Matching a wanted degree of spin polarisation near the Fermi level within a set of crystals of space group R32 that contain oxygen

Using PBE in CP2K, we calculate the degree of spin polarisation near the Fermi level of 8 crystals of space group R32 that contain oxygen one by one until a value of 63.89 %, within 2.00 %, turns up. All structures used here come from a prior relaxation with PBEsol.

Here are the candidates with their known mean atomic masses:

| candidate | mean atomic mass (u) |
|---|---|
| LaFe2PbO6 | 55 |
| CaHfFe2O6 | 43 |
| YTiAl2O6 | 29 |
| BaTi3O6 | 38 |
| LaFe2BiO6 | 56 |
| VAlO3 | 25 |
| SrZrFe2O6 | 39 |
| SrHfFe2O6 | 47 |

Among crystals of space group R32 that contain oxygen, a higher mean atomic mass has mostly gone with a lower degree of spin polarisation near the Fermi level in earlier results, and this guides which candidate we try.

1. First up is LaFe2BiO6, which gives 55.98 %.
2. The result is below the target, which points to a crystal with a lower mean atomic mass. For LaFe2PbO6, with a mean atomic mass of 55 u, the value obtained is 46.29 %.
3. The rule of thumb fails for LaFe2PbO6, whose result moved away from the target. The mean atomic mass alone does not settle it, so we keep going. Because the result is too low, SrHfFe2O6 is calculated next. Its mean atomic mass of 47 u is lower, and it yields 63.34 %.

The value is within the tolerance, so the search ends with this crystal after three runs.